# Tuning the distance to the site's neighbours of Cu3SbS4 (I-42m) through the share of S replaced by N

The distance to the site's neighbours of Cu3SbS4 (I-42m) should come to 2.3377 Å, within 0.0200 Å. I searched for the share of S replaced by N that does this, using r2SCAN in the unnamed code. The calculations can only be done at 0, 6.25, 12.5 and 25 %, so those are the values to pick from.

The first run, at 12.5 %, gave 1.9741 Å. That was below the target, and one run can't show the direction. A second run at 25 % gave 1.9658 Å.

The value moved away from the target, so I turned around. A run at 6.25 % gave 1.9743 Å. That went the right way, but not far enough. Next was 0 %, further on. It gave 2.3275 Å. This lies within the tolerance of the target. The search took four runs.